For SnO (P4/nmm) I look for the biaxial strain in the (001) plane that brings the density to 6.61 g/cm³, give or take 0.02 g/cm³, using r2SCAN+D3(BJ) in VASP 6.6.1. I can only run the calculations at -1.2, 0, +1.2 and +2.4 %.

Starting point: 0 %, giving 6.50 g/cm³. The last result is too low, and stretching a crystal usually lowers its density. I therefore chose -1.2 % as the next setting. Result: 6.61 g/cm³. That is inside the tolerance, and I need no further runs.